Searching crystals that contain lead for a target minimum direct gap

We look for a crystal among 9 crystals that contain lead whose minimum direct gap is 1.4 eV, to within 0.1 eV. Candidates are calculated one by one with LDA (VWN) in FLEUR MaX-R8.1. All crystal structures were first relaxed with r2SCAN, and the calculations were then done on those structures.

The table below gives the mean atomic mass of every candidate, which is known beforehand.

```
candidate          structure  mean atomic mass (u)
PbTe               rock salt                167.40
CsPbCl3     cubic perovskite                 89.29
BaZr2PbO6              I-42m                 62.30
Pb5Se4S                 Immm                138.39
PbSe               rock salt                143.09
TaPbNO2               P4/mmm                 86.83
TaAlPb2O6             P4/mmm                 71.83
Zn2Pb2SeS3              P3m1                 90.04
PbTiO3                  P4mm                 60.61
```

Earlier results for crystals that contain lead show that those with a higher mean atomic mass mostly have a smaller minimum direct gap. This guides the choice of the next candidate.

The search begins with BaZr2PbO6, and the result is 3.3 eV.

The result lies above the target, so the search moves to a higher mean atomic mass. Pb5Se4S, at 138.39 u, gives 0.3 eV.

Since the value falls short of the target, Zn2Pb2SeS3 was taken next because of its lower mean atomic mass of 90.04 u. The result is 1.2 eV.

Drawing a straight line through the last two results, we expect the target near a mean atomic mass of 79.30 u. TaAlPb2O6, with 71.83 u, is the nearest remaining candidate and gives 1.4 eV.

That matches the target of 1.4 eV, so this crystal is the one sought.